At which pressure does the volume per atom of AlCdS2Cl (P2/m) reach 23.9 Å³, within 0.1 Å³? Calculations with SevenNet-l3i5 in SevenNet answer this question. Runs are restricted to 0, 1.5, 3 and 4.5 GPa, and no intermediate settings can be computed.

A first run at 1.5 GPa results in 22.8 Å³. It is known that pressure lowers the volume per atom. As the current value is too low, the next setting is 0 GPa, and it gives 23.8 Å³. The target of 23.9 Å³ is met within the tolerance, and no further runs are needed.